We seek, among 8 crystals of space group Fm-3m, a crystal with a band gap of 6.824 eV to within 0.100 eV. Each candidate is calculated in turn with rev-vdW-DF2, using CP2K 2026.2. Previous calculations have already established the volume per atom of the candidates, and these values are listed here.

| candidate | volume per atom (Å³) |
|---|---|
| Tl2SiF6 | 17.2 |
| NaSbF6 | 19.0 |
| NaPF6 | 15.1 |
| Sr2TaGaO6 | 12.5 |
| Rb2PdF6 | 17.6 |
| NaAsF6 | 16.8 |
| Cs2YCuCl6 | 28.1 |
| NaBiF6 | 20.6 |

Earlier results for crystals of space group Fm-3m show that those with a larger volume per atom mostly have a smaller band gap. This guides the choice among the candidates.

We begin with NaSbF6, for which the calculation gives 4.190 eV. This is too low, so a crystal with a smaller volume per atom comes next: NaPF6, whose volume per atom is 15.1 Å³. It gives 6.817 eV. That agrees with 6.824 eV within the tolerance, so this crystal is the one we were looking for.